## Determination of the pressure at which GaInN2 (P3m1) attains a target band gap

It was to be determined at which pressure the band gap of GaInN2 (P3m1) comes to 2.17 eV within 0.01 eV. Calculations were performed with GPAW at the PBE0@PBE level. Prior to these calculations, the structures were relaxed with PBEsol. Runs are available at 0, 3, 6 and 9 GPa only.

The starting point was 0 GPa, for which 2.00 eV was found. A value below the target was obtained in the first run, which used a setting at one end of the range. The search is therefore continued on the one remaining side, with 6 GPa. The result is 2.17 eV. This lies within the tolerance, and the search is ended.